What we want is the biaxial strain in the (0001) plane at which TiMoN2 (P6_3/mmc) has an in-plane stress of -6.3 GPa, give or take 1.0 GPa. To find it, we run PET-OMAD-S calculations in UPET 0.3.1. The runs available to us cover -2, -1, +1 and +2 %, and nothing in between.

The first run, at -2 %, gives -14.2 GPa. Here is the reasoning. The value is too low, and more stretching needs more tensile stress. Following that, we pick +1 % and get 6.0 GPa. A linear estimate from the last two runs points to about -0.8 %. Taking the nearest available setting, -1 %, we get -6.7 GPa. That is within the tolerance, so we stop.